This part of the report searches 10 crystals of space group Im-3m for one with a volume per atom of 22.2 Å³, within 0.4 Å³, and the volume per atom of each candidate is calculated in turn with SevenNet-0 in SevenNet 0.13.0. The table below lists the known mean atomic mass of all the candidates.

| candidate | mean atomic mass (u) |
|---|---|
| AgMo7 | 97 |
| Al4CoNi3 | 43 |
| MnAl3Ni4 | 46 |
| In4Pt | 131 |
| La4Al3FeO12 | 44 |
| Rb3NaMg4F12 | 30 |
| Nb4Co7Ge6 | 72 |
| Ti4Co7Ge6 | 61 |
| Ba4HfSn3O12 | 64 |
| Li3AgF4 | 26 |

For crystals of space group Im-3m, earlier results indicate that a higher mean atomic mass usually goes together with a larger volume per atom. This helped in deciding which candidate to try.

The first calculation was done for Nb4Co7Ge6, and the result is 13.5 Å³.

The value is below the target, so the search moves to a candidate with a higher mean atomic mass. This is In4Pt, whose mean atomic mass is 131 u, and it gives 25.7 Å³.

The value is above the target, so the search moves to a candidate with a lower mean atomic mass. This is AgMo7, whose mean atomic mass is 97 u, and it gives 16.0 Å³.

Because none of the untried candidates has a mean atomic mass between 97 u and 131 u, which is where the results and the search rule place the wanted crystal, we stopped after three runs. The closest value belonged to In4Pt, namely 25.7 Å³.